## Finding a crystal with a given ionisation energy among films with (100) faces

Among 12 films with (100) faces, which one has an ionisation energy close to 7.545 eV? We accept anything within 0.060 eV. Each run is a PBEsol calculation in VASP 6.6.1.

We start from what earlier calculations give us. That is the band gap of every candidate, listed below.

```
candidate,crystal structure,film,band gap (eV)
Si3Sn(100),Pmma,"7.9 Å, H-capped",0.857
Zn3Te2Se(100),Imm2,6.3 Å,1.585
Ga3SbAs2(100),C2,6.2 Å,0.198
Pb4Te3S(100),C2/m,21.8 Å,0.671
Na3VO4(100),I-42m,10.0 Å,2.778
Sr2HfTiO6(100),I4/m,8.4 Å,2.979
Si3GeC2(100),Imm2,9.4 Å,0.507
In2O3(100),Pbcn,12.0 Å,0.965
Ga5As3P2(100),Imm2,3.9 Å,1.617
Al4GaP5(100),I-4,13.0 Å,0.788
Sc4AlN5(100),I4/m,6.9 Å,0.970
ZrTiO4(100),Pmn2_1,5.8 Å,4.090
```

Among films with (100) faces, earlier results link the two properties. A larger band gap mostly comes with a higher ionisation energy. That guides the next choice.

The search begins with Ga5As3P2(100). Its ionisation energy is 5.349 eV. Too low. We move to ZrTiO4(100), whose band gap is larger at 4.090 eV. That gives 7.546 eV. This is close enough to 7.545 eV. So this crystal is the one we wanted.